### How a crystal with a target minimum optical phonon frequency is picked out from crystals that contain germanium

The task is to find which of 12 crystals that contain germanium has a minimum optical phonon frequency of 82.6 cm⁻¹, within 2.0 cm⁻¹. For this, the minimum optical phonon frequency of one candidate after another is calculated with SevenNet-0, using SevenNet 0.13.0.

Earlier calculations have provided the bulk modulus of all candidates. They are collected in the following table.

```
candidate	structure	bulk modulus (GPa)
Si3Ge4Pb	Amm2	50.4
Si3Ge5Sn2	Imm2	53.9
Mo2Si3Ge	Amm2	194.0
YTaSiGeO8	I-4m2	181.9
Ni3IrSi3Ge	Pm	165.7
NiRuGe2	P2_1	132.9
HfSiGe2O8	Pmmm	220.2
Ti3Co3Si2Ge	P-62m	179.1
CoPtSiGe	Pmc2_1	137.4
MoSiGe	Cmcm	163.3
CoNi7Si4Ge4	Pm	152.2
HfZn2GeO6	R3	195.7
```

The choice of candidates can be guided by earlier results for crystals that contain germanium. In those, the minimum optical phonon frequency was mostly higher when the bulk modulus was higher.

1. First, YTaSiGeO8 is calculated, and a value of 106.3 cm⁻¹ is found.
2. The result lies above the target. For this reason NiRuGe2 is taken next, as its bulk modulus is lower (132.9 GPa). A value of 72.7 cm⁻¹ is obtained.
3. By a linear estimate through the last two points, a bulk modulus of about 147.3 GPa would be needed. Of the candidates not yet calculated, CoNi7Si4Ge4 comes nearest, at 152.2 GPa, and its result is 61.1 cm⁻¹.
4. The rule of thumb does not hold for CoNi7Si4Ge4: its result has moved away from the target. Other factors besides bulk modulus must play a part, and the search is continued. A higher bulk modulus should bring the value up, so Ni3IrSi3Ge is chosen, with 165.7 GPa. Its result is 90.2 cm⁻¹.
5. The next candidate is chosen with a straight line through the last two results, which meets the target at a bulk modulus of about 162.2 GPa. This is closest to MoSiGe (163.3 GPa), which gives 82.6 cm⁻¹.

Since the result is close enough to the target, 82.6 cm⁻¹, this crystal is taken as the answer.